**Which of the crystals that contain zinc has the wanted volume per atom**

Here we look for a crystal among 12 crystals that contain zinc with a volume per atom of 25.9 Å³, within 0.7 Å³, calculating the volume per atom with PBEsol in VASP 6.6.1 candidate by candidate. Each candidate's mean atomic mass is already available, as listed here.

```
candidate         structure  mean atomic mass (u)
TiZn2Pd              P4/mmm                 71.26
Zn2Hg4Te3SeS2            Pm                121.58
Zn2In3CdPt2            I4mm                122.22
Zn3Ni4Si3                Pm                 51.52
ZnSnSb2               I-42d                106.90
Zn4CdS5                P3m1                 53.42
ZnHgTeS                Pmm2                106.41
ZnAlPt         half-Heusler                 95.81
ZnFeNi2                Pmmm                 59.65
ZnCd4HgS6                Pm                 75.66
ZnPb3Se4              Pm-3m                125.36
Mg3ZnSi4N8               P1                 22.67
```

Earlier results for crystals that contain zinc show that those with a higher mean atomic mass mostly have a larger volume per atom, which helps guide the choice.

1. A first calculation for Mg3ZnSi4N8 yields a volume per atom of 10.6 Å³.
2. That is too low, so the next candidate has a higher mean atomic mass: ZnAlPt, with 95.81 u. It gives 17.0 Å³.
3. To bring the value up, a crystal with a higher mean atomic mass is needed. ZnPb3Se4, with a mean atomic mass of 125.36 u, gives 26.3 Å³.

That is close enough to 25.9 Å³, which makes this the crystal the search was after.